Calculations with optB88-vdW in CP2K 2026.2 serve to locate the share of Se replaced by S at which HfPt2TeSe5 (Cm) reaches a density of 7.627 g/cm³, within 0.040 g/cm³. Only the settings 0, 40, 60, 80 and 100 % were available for the runs.

The first run, at 80 %, gives 7.376 g/cm³. Since the value is below the target and a single run gives no direction, a second run follows at 100 %, giving 7.135 g/cm³. The last two runs, joined by a straight line, point to about 59 %. The run is made at 60 %, the nearest available setting, with a result of 7.551 g/cm³. The direction was right, the distance not. At 40 %, further on, the result is 7.764 g/cm³. No available setting reaches the target of 7.627 g/cm³ within the tolerance. It lies between the results for the neighbouring settings 40 % and 60 %, but neither comes close enough. The closest is 60 %, with 7.551 g/cm³, and a straight line between the two results reaches 7.627 g/cm³ at about 53 %.

In the table below, the runs described so far are listed in the order in which they were carried out.

| share replaced (%) | density (g/cm³) |
|---|---|
| 80 | 7.376 |
| 100 | 7.135 |
| 60 | 7.551 |
| 40 | 7.764 |